Crystals that contain barium screened by formation energy

Question: which of the 13 crystals that contain barium has a formation energy of -2.230 eV/atom, within 0.080 eV/atom? The formation energy is calculated with PBEsol in VASP 6.6.1, one candidate at a time. Mean nearest-neighbour distance of the candidates, from earlier calculations:

```
candidate	mean nearest-neighbour distance (Å)
Ba2AlSbO6 (Fm-3m)	2.136
BaO (NiAs type)	2.711
BaPbPI (Pmm2)	2.950
BaSr2S3 (P-3m1)	3.033
Ba6NaLiN2 (P-6m2)	2.991
Ba3ZrPb2O9 (P4/mmm)	2.285
Ba2TaBiS6 (Fm-3m)	2.667
Ba2LiScO4 (P4/mmm)	2.120
Ba2HfTe4 (I4/mmm)	2.953
BaTiAl2O6 (P4/mmm)	1.982
BaNi2P2O8 (R-3)	1.724
Ba4SeO3 (Pm-3m)	2.932
Ba2ZnMoO6 (Fm-3m)	2.132
```

The choice is guided by earlier results for crystals that contain barium, in which those with a larger mean nearest-neighbour distance mostly also have a higher formation energy. Run 1, Ba2ZnMoO6: -2.483 eV/atom. The result falls short of the target. Next: Ba3ZrPb2O9, whose mean nearest-neighbour distance is larger (2.285 Å). Result: -2.337 eV/atom. Too low, so a crystal with a larger mean nearest-neighbour distance is next: BaO, with mean nearest-neighbour distance 2.711 Å. It gives -2.638 eV/atom. With BaO, the result moved away from the target. The rule of thumb fails here, so mean nearest-neighbour distance is not the only factor. The search continues. Since the last result is too low, the next candidate has a larger mean nearest-neighbour distance: Ba4SeO3, at 2.932 Å, giving -2.201 eV/atom. The result matches the target -2.230 eV/atom, so this is the crystal looked for. The search stops after four runs.